I search for the strain along [100] under uniaxial stress that brings the Fermi velocity of LiNbSO (Pmm2) to 2.74 ×10⁵ m/s ± 0.01 ×10⁵ m/s, calculating with PBE in VASP. Runs are available at -2.4, -1.6, -0.8 and 0 % and at no other settings.

The first run, at 0 %, gives 2.89 ×10⁵ m/s. My first run used the setting at one end of the range, and its result came out too high. That leaves only settings on one side, so I ran -0.8 % next, which gives 2.85 ×10⁵ m/s. Fitting a straight line to the last two runs, I expect the target near -3.00 %. The run at -2.4 %, the nearest option, gives 2.74 ×10⁵ m/s. It matches the target of 2.74 ×10⁵ m/s within the tolerance. Search complete.

I summarise all of these runs in the following table, in the order made.

<table>
<tr><th>strain (%)</th><th>mean Fermi velocity (×10⁵ m/s)</th></tr>
<tr><td>0</td><td>2.89</td></tr>
<tr><td>-0.8</td><td>2.85</td></tr>
<tr><td>-2.4</td><td>2.74</td></tr>
</table>